### A search over crystals that contain sulfur for a set density

Which crystal has a density of 6.22 g/cm³, within 0.10 g/cm³? There are 11 crystals that contain sulfur to choose from. We calculate the density for one at a time, with PET-MAD-S 1.6 in UPET.

The mean atomic mass is known in advance for each crystal. Here are the values.

```
candidate          mean atomic mass (u)
RbZn2AsS (I-4m2)                   64.6
Sn4PbS5 (I4/mmm)                   84.2
Cd4Hg2Te4SeS (C2)                 122.7
ZrTiS4 (I-4m2)                     44.6
K3NaS2O8 (P-3m1)                   23.7
HfTl2As2S6 (P-3)                   84.5
GeSnSeS (P4/mmm)                   75.6
BeAg2PbS4 (I-42m)                  70.0
MgZn2SeS2 (Imm2)                   49.7
InS (CsCl type)                    73.4
CuInS2 (Pmn2_1)                    60.6
```

Earlier results for crystals that contain sulfur show that those with a higher mean atomic mass mostly have a higher density. We use this to choose the next candidate.

1. For CuInS2, the first candidate, we get 4.73 g/cm³.
2. The value is below the target. The next candidate should have a higher mean atomic mass. We take HfTl2As2S6, whose mean atomic mass is 84.5 u. The result is 5.38 g/cm³.
3. By a linear estimate, the target needs a mean atomic mass of about 115.4 u. The nearest crystal left is Cd4Hg2Te4SeS, with 122.7 u. Its value is 6.26 g/cm³.

So this is the crystal we wanted. The search took three runs.